This search looks for the pressure that gives Ti3WO8 (P2/m) a volume per atom of 10.386 Å³, allowing 0.020 Å³. All runs are done in UPET with PET-MAD-S 1.6. The available settings are restricted to 0, 2.5, 5 and 7.5 GPa.

Starting point: 2.5 GPa, with a result of 10.506 Å³. The current value is too high. Since pressure lowers the volume per atom, the next run moves to 5 GPa, which gives 10.397 Å³. This meets the target of 10.386 Å³ within the tolerance, and the search is complete after two runs.